Among 12 crystals of space group P4/mmm that contain nitrogen, one is sought whose density of states near the Fermi level equals 0.41 states/eV per atom to within 0.01 states/eV per atom. Candidates are calculated in turn with revTPSS, using VASP 6.6.1.

The volume per atom of each candidate, known from earlier calculations, is listed in the table below.

```
candidate  volume per atom (Å³)
TaWN2                     10.44
TiMoN2                     9.83
ZrTiCN                    11.32
TaNbN2                    10.80
NbRuN2                    10.44
NbVN2                     10.07
Hf2CN                     11.90
ZrHfN2                    11.75
ZrGeN2                    12.03
TaCrN2                     9.87
MoSiN2                     9.86
HfMoN2                    10.81
```

The selection is guided by a trend found earlier for crystals of space group P4/mmm that contain nitrogen: those with a larger volume per atom tend to have a lower density of states near the Fermi level.

The first candidate is ZrTiCN, for which the density of states near the Fermi level comes out as 0.32 states/eV per atom.

This is too low, so a crystal with a smaller volume per atom is taken next: TaNbN2, whose volume per atom is 10.80 Å³. It gives 0.41 states/eV per atom.

This crystal is the one sought, and the search concludes after two runs.